## Search over pressure for a prescribed density in Sr6TeCN2 (P4/mmm)

The aim is to find the pressure at which the density of Sr6TeCN2 (P4/mmm) equals 4.9 g/cm³ to within 0.1 g/cm³. Calculations were performed with MACE-MPA-0 in MACE. Within this data set, the setting takes the values 0, 2, 4 and 6 GPa only.

The first run, at 0 GPa, gives 4.3 g/cm³. The value obtained so far is too low, and pressure raises the density. The search therefore moved to 2 GPa, where the result is 4.5 g/cm³. From a straight line through the previous two runs, the target is expected at about 6.0 GPa. The next run was therefore made at 6 GPa and gives 4.9 g/cm³. This value lies within the tolerance of the target, and the search stops here.